Matching a target mean nearest-neighbour distance in Al7As2P3N2 (Cm) through the pressure

The question is at which pressure the mean nearest-neighbour distance of Al7As2P3N2 (Cm) reaches 2.202 Å, within 0.002 Å. I answered it with calculations using GFN1-xTB in tblite. Settings other than 0, 1.5, 3 and 6 GPa could not be run, so only those values are covered.

A first run at 0 GPa yields 2.214 Å.

The value so far is too high. Since pressure usually brings the atoms closer together, the next setting to try is 1.5 GPa, which gave 2.202 Å. With that, the target is met within tolerance and no further runs are needed.